Which of these 9 crystals of three elements has a volume per atom of 19.78 Å³, within 0.30 Å³? The volume per atom is calculated for one candidate at a time with PBE in VASP. The table below gives the mean atomic mass of each candidate, which is known beforehand.

| candidate | mean atomic mass (u) |
|---|---|
| Co2NiSn6 (P-3m1) | 99 |
| Li2SeO (P-6m2) | 27 |
| Mo2SiN (P4/mmm) | 58 |
| Ga2InN3 (Cmc2_1) | 49 |
| TaCrP2 (P3m1) | 74 |
| Cr5Al2Ga11 (Amm2) | 60 |
| Nb6GaSb (P-4m2) | 94 |
| Cu3I2Br (Cm) | 87 |
| V2Al9Pb3 (P-3m1) | 69 |

Among crystals of three elements, a higher mean atomic mass has mostly gone with a larger volume per atom in earlier results. That guides the choice here. We start with Cr5Al2Ga11 and get 14.80 Å³. That is below the target. A crystal with a higher mean atomic mass should help, so Co2NiSn6 (99 u) is next, giving 20.22 Å³. Drawing a straight line through the last two results, the target should lie near a mean atomic mass of 96 u. The closest remaining candidate is Nb6GaSb (94 u), which gave 17.97 Å³. The window for the mean atomic mass is 94 u to 99 u, based on the results so far and the rule guiding the search. Checked against the untried candidates, it comes up empty. The nearest value we found was 20.22 Å³, for Co2NiSn6. The search ends without a match.